Which of 12 crystals that contain ruthenium has a maximum atomic spin moment of 1.802 μB, within 0.060 μB? The maximum atomic spin moment is calculated for one candidate at a time with PBE in Quantum ESPRESSO 7.5. The calculations start from structures that were relaxed earlier with PBEsol.

For each candidate, the density of states near the Fermi level is already known from previous calculations and is listed below.

| candidate | DOS within 0.2 eV of the Fermi level (states/eV per atom) |
|---|---|
| CrRuAs2 (Pmc2_1) | 0.68 |
| Sr2HfRuO6 (I4/m) | 0.27 |
| La2AlRuO6 (I4/m) | 0.43 |
| HfRuPb2O6 (I4mm) | 0.29 |
| Co2RhRu (P3m1) | 1.04 |
| ScRuBi2O6 (P4/mmm) | 0.34 |
| MnRu2Si (Heusler) | 0.57 |
| HfRuPb2O6 (Fm-3m) | 0.28 |
| TaRuPb2O6 (Pmm2) | 0.27 |
| Co2Rh2Ru (I4/mmm) | 1.14 |
| CoIrRu2 (P-6m2) | 0.93 |
| CoPtRu2Si4 (Pm) | 0.29 |

In earlier results for crystals that contain ruthenium, the maximum atomic spin moment mostly rises with the density of states near the Fermi level, so that a higher density of states near the Fermi level goes with a larger maximum atomic spin moment. The candidates are chosen accordingly. The search begins with La2AlRuO6, which gives 0.543 μB. Because the value is too low, the search turns to CoIrRu2, which has a higher density of states near the Fermi level (0.93 states/eV per atom). The calculation gives 1.274 μB. Since the value is too low, a candidate with a higher density of states near the Fermi level is chosen next. This is Co2Rh2Ru, whose density of states near the Fermi level is 1.14 states/eV per atom, and its result is 1.775 μB. That meets the target of 1.802 μB within the tolerance, and the search stops after three runs.